At which pressure does HfPbO3 (cubic perovskite) reach a mean nearest-neighbour distance of 2.2424 Å, within 0.0010 Å? Runs with PBE in CP2K answer this. The grid of settings is fixed at 0, 2, 4 and 6 GPa, so every run has to use one of these.

The starting run, at 2 GPa, yields 2.2339 Å.

As pressure usually brings the atoms closer together, a value that is too low calls for a step toward 0 GPa. That run gives 2.2427 Å.

Close enough to the target of 2.2424 Å. Search finished.